At which biaxial strain in the (001) plane does the minimum direct gap of Cs2AgBiCl6 (Fm-3m) come to 3.920 eV, within 0.005 eV? This was determined from HSE06 calculations in VASP. Within this study, runs can be made at -2.25, -1.5, -0.75 and 0 % and at no other setting.

At 0 %, the initial calculation yields 3.935 eV. −1.5 % was tried next, because the first run, made at the end of the range of settings, gave a value that was too high and left candidates on one side only. It gave 3.863 eV. The target lies between the results at −1.5 % and 0 %, so −0.75 % was tried next. It gives 3.920 eV. No further settings were tried, as this value falls within the tolerance. The search thus required three runs.